**Tuning the c-axis lattice thermal conductivity at 300 K of SiO2 (rutile) through the pressure**

At which pressure does the c-axis lattice thermal conductivity at 300 K of SiO2 (rutile) reach 145.6 W/(m K), to within 1.0 W/(m K)? Calculations with PBEsol in VASP 6.6.1 answer the question. The available runs cover 0, 2.5, 5 and 7.5 GPa and nothing in between.

The first run, at 5 GPa, gives 136.9 W/(m K). The result lies below the target, and one run cannot tell whether to raise or lower the setting. A second run at 0 GPa probes this and gives 119.0 W/(m K). A linear estimate based on the last two runs lands at about 7.4 GPa, so the next run uses 7.5 GPa, the nearest available setting. It gives 145.8 W/(m K). This result falls inside the tolerance, and the search stops here.